This section searches 9 crystals that contain tellurium for a shear modulus of 10.6 GPa, with a tolerance of 0.8 GPa. The shear modulus of each candidate is computed in turn with UPET at the PET-MAD-S 1.6+D3(BJ) level.

The following table gives the mean nearest-neighbour distance of every candidate. These values come from earlier calculations.

```
candidate,structure,mean nearest-neighbour distance (Å)
Mg2HgTe2Se,Imm2,2.7007
Mg5Hg2Te6Se,Imm2,2.7265
Ga12Te9SeS2,P31m,2.5130
Mg2CdHg3Te6,C2,2.7980
Cd2Hg2Te3Se,Cm,2.7452
Zn2Cd2TeSe2S,P3,2.4812
Mo5Te2Se8,Cm,2.5461
Be2HgTe2Se,Imm2,2.4304
GaCuTeS,R3m,2.3401
```

The choice was guided by earlier results for crystals that contain tellurium, in which a larger mean nearest-neighbour distance mostly comes with a lower shear modulus.

The first calculation is for Ga12Te9SeS2 and gives 17.7 GPa. The result is too high, so a crystal with a larger mean nearest-neighbour distance is chosen next: Mg2HgTe2Se, with 2.7007 Å. It gives 12.9 GPa. A straight line through the last two results puts the target at a mean nearest-neighbour distance of about 2.7906 Å. Of the candidates left, Mg2CdHg3Te6 comes nearest, with 2.7980 Å, and it gives 10.5 GPa. Since the result agrees with 10.6 GPa, this crystal is the one that was looked for.